### Matching a target maximum atomic spin moment among crystals that contain fluorine

This search looked for a crystal among 9 crystals that contain fluorine whose maximum atomic spin moment came to 2.70 μB within 0.07 μB, calculating each candidate in turn with PBE+D3(BJ) in VASP 6.6.1. The mean nearest-neighbour distance of each candidate was known from earlier calculations and is listed in the table below.

```
candidate,structure,mean nearest-neighbour distance (Å)
VOF,Pmmn,1.965
Li2VF6,P-3m1,1.800
ErAuH2F2,R3m,2.065
VF4,Cmmm,1.834
Na2VF6,P-3m1,1.989
VSbF8,C2/m,1.910
MoSbF,P-6m2,2.532
MnPbF6,P4/mmm,2.017
VAg2F6,P-3m1,1.946
```

Earlier results for crystals that contain fluorine had shown that those with a larger mean nearest-neighbour distance mostly had a larger maximum atomic spin moment. This guided the choice of candidates.

The first candidate, Li2VF6, gave a maximum atomic spin moment of 0.97 μB.

The result fell short of the target, and ErAuH2F2, whose mean nearest-neighbour distance was 2.065 Å, was chosen for its larger mean nearest-neighbour distance. It gave 2.73 μB.

This crystal was the one sought, and no further candidates were examined.